Calculations with PBE in Quantum ESPRESSO 7.5 determine which pressure brings the maximum atomic spin moment of SrRuO3 (cubic perovskite) to 0.877 μB, within 0.009 μB. Runs are possible only at the following settings: 0, 2.5, 5, 7.5 and 10 GPa.

Starting point: 0 GPa, with a result of 0.952 μB.

Because the starting setting lies at the edge of the range and its result is too high, the remaining settings all lie on one side. Of these, 2.5 GPa is run next and yields 0.882 μB. This meets the target of 0.877 μB within the tolerance, and the search is complete after two runs.